How I found the strain along [110] under uniaxial stress for a chosen Drude plasma energy in ZrC (rock salt)

I searched for the strain along [110] under uniaxial stress at which the Drude plasma energy of ZrC (rock salt) comes to 3.30 eV, with a tolerance of 0.01 eV, running r2SCAN in the unnamed plane-wave code. The only settings I can do runs at are -1.5, 0, +1.5 and +3 %.

I started at 0 % and got 3.22 eV.

That is too low, and one run doesn't tell me which way to go, so I made a second run at -1.5 %. It gives 3.20 eV.

That step went the wrong way, so I tried +1.5 %, on the other side. It gives 3.27 eV.

A straight line through the last two runs reaches the target at about +2.8 %. The nearest setting I can use is +3 %, which gives 3.30 eV.

That meets the target within the tolerance, after four runs.